Among 11 films with (0001) faces, one with a surface energy of 1.12 J/m², within 0.04 J/m², was sought. Each candidate was calculated in turn with MACE-MPA-0+D3(BJ) in MACE.

Each candidate's mean nearest-neighbour distance, known from previous calculations, is shown in the table below.

| candidate | crystal structure | film | mean nearest-neighbour distance (Å) |
|---|---|---|---|
| GaInO3(0001) | R-3 | 4.7 Å | 2.00 |
| La2O3(0001) | P-3m1 | 12.1 Å | 2.42 |
| Sc2O3(0001) | R-3c | 9.4 Å | 2.03 |
| AlGaO3(0001) | R-3 | 8.9 Å | 1.86 |
| Mg2Pt3O8(0001) | R-3m | 4.8 Å | 1.95 |
| Ge3N4(0001) | P6_3/m | 4.7 Å | 1.80 |
| Sn3N4(0001) | P6_3/m | 8.6 Å | 2.03 |
| In2O3(0001) | R-3c | 14.5 Å | 2.11 |
| Gd2O3(0001) | P-3m1 | 5.8 Å | 2.31 |
| Si3N4(0001) | P6_3/m | 5.9 Å | 1.67 |
| Lu2O3(0001) | P-3m1 | 11.4 Å | 2.21 |

For films with (0001) faces, a larger mean nearest-neighbour distance had mostly gone with a lower surface energy in earlier results, and this was used to decide which candidate to try.

1. The search began with Si3N4(0001), which gave 3.00 J/m².
2. Being too high, the result pointed to a larger mean nearest-neighbour distance. La2O3(0001) (2.42 Å) was calculated next and gave 0.97 J/m².
3. From the last two results, a linear estimate placed the target near a mean nearest-neighbour distance of 2.36 Å. The candidate closest to this, Gd2O3(0001) with 2.31 Å, gave 1.13 J/m².

This one fell within the tolerance and was taken as the result of the search for 1.12 J/m².